We seek a crystal among 12 crystals of four elements with a formation energy of −2.294 eV/atom, within 0.090 eV/atom. The formation energy is computed for one candidate at a time. The calculations use PBE in VASP.

The table gives the volume per atom for each candidate. These values come from earlier calculations.

| candidate | volume per atom (Å³) |
|---|---|
| Hf3TiC3N (R3m) | 11.80 |
| Ge3PbSe3S (R3m) | 24.33 |
| Zn6CdHgSe8 (Cm) | 25.19 |
| La3PrCl4O4 (I4mm) | 19.64 |
| Li2SbOF5 (P3_1) | 11.53 |
| Li2NbV3O8 (R-3m) | 10.66 |
| Tm3Ga8CoGe2 (Pmmm) | 18.86 |
| AuBiTeSe (R3m) | 26.84 |
| ZrTiGeO6 (P3m1) | 10.06 |
| AlGa3Cu4O8 (P-3m1) | 11.13 |
| Ba2Ca3Al6Fe3 (R3m) | 23.21 |
| In5SbAs2P2 (I-4m2) | 29.59 |

We limit the rule to crystals of four elements. For these, earlier results show that a larger volume per atom mostly means a higher formation energy. The next candidate is chosen accordingly.

1. The first calculation is for Zn6CdHgSe8. It yields −0.610 eV/atom.
2. Too high. The next candidate needs a smaller volume per atom. We take Hf3TiC3N, at 11.80 Å³. The result is −1.196 eV/atom.
3. The result lies above the target. So we move to a smaller volume per atom. ZrTiGeO6, with 10.06 Å³, gives −2.353 eV/atom.

The result meets −2.294 eV/atom. So this crystal is the answer.